Which of 9 point defects in crystals that contain niobium has a defect formation energy of 3.402 eV, within 0.200 eV? We calculate the defect formation energy for one candidate at a time, using PBE in VASP 6.6.1. Before we begin, it helps to see what is known. Earlier calculations give the following maximum shifts of a host atom for the candidates.

| candidate | crystal structure | defect | max. shift of a host atom (Å) |
|---|---|---|---|
| TaNbC2 | R-3m | C vacancy (next to 6 Nb), cell of 31 atoms | 0.08 |
| ZrNb3B8 | P6/mmm | B vacancy (site 1 of 2), cell of 23 atoms | 0.04 |
| Ta2NbVO8 | Cmm2 | O vacancy (site 2 of 4), cell of 23 atoms | 0.17 |
| TaNbCN | R3m | Ta-on-Nb antisite, cell of 28 atoms | 0.03 |
| TiNbN2 | P-6m2 | Ti vacancy, cell of 35 atoms | 0.10 |
| NbMoN2 | P3m1 | N vacancy (site 1 of 4), cell of 31 atoms | 0.07 |
| NbAlFe2 | Heusler | Nb-on-Al antisite, cell of 32 atoms | 0.06 |
| TaNbN | P31m | Nb-on-Ta antisite, cell of 27 atoms | 0.01 |
| NbVC2 | R-3m | Nb vacancy, cell of 27 atoms | 0.14 |

We can make use of earlier results for point defects in crystals that contain niobium. In those, the maximum shift of a host atom and the defect formation energy mostly rise together, so a larger maximum shift of a host atom points to a higher defect formation energy.

The first candidate is the Nb vacancy in NbVC2, which gives 4.346 eV. The value is above the target. We therefore choose the C vacancy in TaNbC2, which has a smaller maximum shift of a host atom of 0.08 Å, and obtain 0.233 eV. From the last two points, a straight line gives a maximum shift of a host atom of about 0.13 Å for the target. We pick the Ti vacancy in TiNbN2, whose maximum shift of a host atom of 0.10 Å is nearest, and obtain 2.753 eV. In all, three runs were made, and none produced the crystal we were after. The rule that steered the search, read together with these results, places the wanted maximum shift of a host atom between 0.10 Å and 0.14 Å. No untried candidate has a value there. The closest was the Ti vacancy in TiNbN2, at 2.753 eV.